Search for the thickness of a film with (100) faces that gives Ni2SiGe (Pmn2_1) the wanted work function

Using Quantum ESPRESSO with PBEsol, a series of runs for Ni2SiGe (Pmn2_1) was made to locate the thickness of a film with (100) faces that gives a work function of 4.79 eV to within 0.01 eV. Runs are restricted to 5, 6.7, 8.4 and 10.1 Å.

The first run, at 8.4 Å, gives 4.77 eV. With the result too low and no direction yet known, a second calculation at 10.1 Å gives 4.79 eV. Since this is within the tolerance, no further runs are needed, and the search is complete after two runs.